Searching films with (11-20) faces for a target electron affinity

Our task is to find, among 11 films with (11-20) faces, a crystal with an electron affinity of 4.18 eV, within 0.04 eV. Each candidate gets its own LDA calculation in CP2K. We take the crystal structures as relaxed beforehand with PBEsol, and compute everything here on top of them. Earlier calculations already give the band gap of each candidate, so we list them here.

```
candidate           crystal structure   film  band gap (eV)
SiPbC2(11-20)                    P3m1  6.8 Å          0.236
AlGa2SbAs2(11-20)                P3m1  8.3 Å          0.817
GaAlSb2(11-20)                    R3m  4.3 Å          1.176
Ga2In3As2P3(11-20)                R3m  8.2 Å          1.119
Ga2AsN(11-20)                     R3m  7.1 Å          0.500
MnZnSe2(11-20)                   P3m1  6.1 Å          0.422
Pb5TeSeS3(11-20)                  R3m  4.3 Å          1.453
Sc2Ni2SnTe(11-20)                 R3m  4.3 Å          0.247
ScGaN2(11-20)                    R-3m  7.8 Å          0.757
Si4GeC(11-20)                    P3m1  3.6 Å          0.579
VGaC2(11-20)                      R3m  6.6 Å          0.414
```

If we look at earlier results for films with (11-20) faces, a larger band gap mostly comes with a smaller electron affinity. We choose the next candidate with that in mind.

First up is Ga2AsN(11-20). It comes out at 4.51 eV. Too high. We move to a larger band gap and take AlGa2SbAs2(11-20), whose band gap is 0.817 eV. It gives 4.17 eV. That matches what we want, so this crystal is our answer.